## Finding the biaxial strain in the (001) plane that gives HfO2 (P4_2/nmc) a chosen minimum direct gap

This section searches for the biaxial strain in the (001) plane that gives HfO2 (P4_2/nmc) a minimum direct gap of 3.9 eV, within 0.1 eV, using rev-vdW-DF2 in CP2K. In this workflow the setting can take the values 0, +1.5, +3 and +4.5 % and nothing in between.

At 0 %, the first calculation gives 4.8 eV. With the first result too high and the first setting already at the edge of the range, there is only one direction left to search. Running +1.5 % next gives 4.5 eV. From a straight line through the last two points, the target should lie near +4.5 %. The nearest setting we can use is +4.5 %, and it gives 3.8 eV. With that, the target is reached within the tolerance and the workflow stops.